### Looking through crystals that contain tantalum for a given formation energy

The question is which of 11 crystals that contain tantalum has a formation energy of −2.40 eV/atom, within 0.09 eV/atom. We calculate the formation energy with r2SCAN in VASP, one candidate at a time. So before starting, here is the mean nearest-neighbour distance of each candidate, as found in earlier calculations.

| candidate | structure | mean nearest-neighbour distance (Å) |
|---|---|---|
| TaMo2CN2 | P3m1 | 2.1841 |
| Zr3Ta5Si8 | Pm | 2.5301 |
| TaAl2 | P6_422 | 2.7100 |
| Ta3NbW2C6 | P-62m | 2.2308 |
| Ti4TaW3C4 | Cm | 2.1007 |
| Ta6CN2 | P312 | 2.1635 |
| TaNb5C6 | Amm2 | 2.2669 |
| Ta2PtW | Ama2 | 2.6187 |
| NaTaO3 | R-3 | 2.0063 |
| TaSN | C2/m | 2.0622 |
| ZrTaW2Si8 | C222 | 2.5196 |

So for crystals that contain tantalum, the earlier results suggest a rule: when the mean nearest-neighbour distance is larger, the formation energy is mostly higher too. We use that to pick candidates.

We start with Ti4TaW3C4, and its formation energy comes out at −0.50 eV/atom.

The result is above the target, so we pick a crystal with a smaller mean nearest-neighbour distance, namely NaTaO3 at 2.0063 Å, and get −2.90 eV/atom.

Fitting a straight line through the last two results gives a mean nearest-neighbour distance near 2.0260 Å. We pick TaSN, at 2.0622 Å, the nearest one left, and get −1.00 eV/atom.

So where does that leave us? Going by the results so far and the rule we used to steer the search, the crystal we want should have a mean nearest-neighbour distance somewhere between 2.0063 Å and 2.0622 Å. None of the candidates we haven't tried yet falls in that window. The closest we got was NaTaO3, at −2.90 eV/atom, so after three runs this is where the search ends without a match.